At what strain along [110] under uniaxial stress does the phonon-limited electron mobility at 300 K across the stress of LiZnAs (half-Heusler) come to 1185.15 cm²/(V s), within 50.00 cm²/(V s)? This is answered by calculations with r2SCAN, carried out in VASP. Mobilities combine HSE06 bands (VASP) with GGA electron–phonon couplings (Quantum ESPRESSO). The settings covered by the runs are -2, -1, 0, +1 and +2 %. No other settings can be checked with this data.

At 0 %, the first calculation gives 802.54 cm²/(V s).

Since the value is too low and the direction is not yet known, a second run is made at +1 %. The result is 1213.49 cm²/(V s).

Since this falls within the tolerance, the search is complete.

For exactly 1185.15 cm²/(V s), interpolation between the runs gives a setting of about +0.93 %.